## Dependence of the in-plane stress of NbW3Te4S4 (Pm) on biaxial strain in the (010) plane

The biaxial strain in the (010) plane at which the in-plane stress of NbW3Te4S4 (Pm) reaches −2.76 GPa, within 0.20 GPa, is determined from PBE+D3(BJ) calculations performed with the unnamed code. The accessible settings were limited to -2.4, -1.2, +1.2 and +2.4 %, and no intermediate values were considered.

The first run, at +1.2 %, gives 0.99 GPa.

The value obtained so far was too high. Since more stretching needs more tensile stress, the search was moved to −1.2 %, where −1.28 GPa was obtained.

From a straight line through the two most recent results, the target is expected at about −2.8 %. At −2.4 %, the nearest available setting, −2.87 GPa is obtained.

The tolerance is therefore satisfied, and the search was completed after three runs.

A complete list of the runs, in order of execution, is provided in the following table.

| strain (%) | in-plane stress (GPa) |
|---|---|
| 1.2 | 0.99 |
| −1.2 | −1.28 |
| −2.4 | −2.87 |